Task: find the biaxial strain in the (0001) plane that gives ZrHfAl4C5 (R3m) a strain normal to the plane of -0.362 %, within 0.070 %. The answer comes from PET-OMat-S calculations done in UPET 0.3.1. The search is limited to the settings -1.5, -0.75, +0.75 and +1.5 %, since runs are possible there and nowhere else.

At +1.5 %, the first value is -0.652 %. The current result is too low, and a crystal that is stretched in a plane usually gets thinner across it. The search therefore continues with +0.75 %, which gives -0.330 %. That meets the target within the tolerance, so the search finishes with two runs. If one interpolates between the runs, exactly -0.362 % falls at about +0.825 %.